At which strain along [100] under uniaxial stress does the effective hole mass of Ba2Al4AsP3 (P2_1) reach 0.653 mₑ, to within 0.004 mₑ? Calculations with PBE in CP2K can answer that. Runs are possible at -1.5, -1, -0.5 and 0 %, and at no other settings.

At 0 %, the starting point, the result is 0.607 mₑ. With the first run at a limit of the range and its value too low, the remaining candidates all lie on one side. Trying -1 % next gives 0.666 mₑ. The runs at -1 % and 0 % enclose the target, so the search moves to -0.5 %, between them, where the value is 0.655 mₑ. This lands close enough to the target of 0.653 mₑ, and the search stops there. For exactly 0.653 mₑ, interpolation between the runs gives a setting of about -0.479 %.